We ask at which share of Na replaced by Mg the lattice parameter c of NaAlSi (P4/nmm) reaches 7.303 Å within 0.020 Å, and answer this with r2SCAN calculations in VASP. We compute this quantity only at 0, 6.25, 12.5 and 25 %.

The first run, at 6.25 %, gives 7.192 Å.

The value falls short of the target. Since one run does not reveal the direction, we calculate a second point at 0 % and obtain 7.311 Å. This result lies within the tolerance, and the search ends.